For Bi2Se3 (R-3m), I searched for the biaxial strain in the (0001) plane that gives a mean nearest-neighbour distance of 2.918 Å, within 0.001 Å. The runs used PBE+D3(BJ) in VASP. At the moment the only settings I can compute are -0.8, 0, +0.8 and +1.6 %.

The first run, at 0 %, gives 2.905 Å.

The current value is too low. The relevant fact here is that stretching a crystal usually moves its atoms apart. Following it, the next setting is +1.6 %. That run gives 2.919 Å. At +1.6 % I get 2.919 Å, which is within tolerance. That ends the search after two runs.